The question is which share of Bi replaced by Sb brings the density of BiS2 (C2/m) to 4.817 g/cm³, within 0.100 g/cm³. Calculations with r2SCAN+D3(BJ) in VASP answer it. The available settings are 0, 25, 50, 75 and 100 %. No others can be run.

First setting: 0 %. Result: 6.304 g/cm³. The first setting lay at the edge of the range. The resulting value was too high. The search could only continue in one direction. It continued with 25 %. The value there is 5.813 g/cm³. A straight line through the last two runs reaches the target near 76 %. The nearest available setting is 75 %. It gives 4.826 g/cm³. This matches the target within the tolerance. The search ends here.